## A target band gap among crystals that contain rubidium

We search 9 crystals that contain rubidium for a band gap of 7.240 eV within 0.300 eV, calculating each candidate separately with HSE06 in VASP. We take the crystal structures from relaxations carried out with PBEsol.

The mean atomic mass is available in advance for every candidate and appears in the table below.

```
candidate            mean atomic mass (u)
RbNbS3 (Amm2)                          55
Rb2PdCl4 (P4/mmm)                      60
Rb2PtH4 (I4/mmm)                       53
CsRbInAgI6 (F-43m)                    120
RbNiCl3 (P6_3/mmc)                     50
RbLaO2 (R-3m)                          64
Rb2NaScF6 (Fm-3m)                      35
Rb2O (antifluorite)                    62
CsRbTiF6 (P3m1)                        42
```

For crystals that contain rubidium, earlier results link a higher mean atomic mass to a smaller band gap in most cases, and the choice of the next candidate follows this trend.

1. The search begins with Rb2PtH4, which gives 3.654 eV.
2. Too low, so we choose Rb2NaScF6, whose mean atomic mass is lower at 35 u. Its result is 9.353 eV.
3. A linear estimate through the last two results gives a mean atomic mass of about 42 u for the target. CsRbTiF6, at 42 u, comes closest among those left and yields 7.137 eV.

With this result inside the tolerance, the search is complete.